The target is a density of 1.04 g/cm³ for Li (bcc), with a tolerance of 0.02 g/cm³. The setting varied is share of Li replaced by Na. Each run is a PBEsol calculation in VASP. The settings that can be computed are 0, 25, 75 and 100 %.

The search starts at 25 %. The result there is 0.75 g/cm³.

This falls short of the target. To learn which way the value moves, the next run is at 100 %. The result is 1.05 g/cm³.

That is within the allowed distance from 1.04 g/cm³. The search is complete.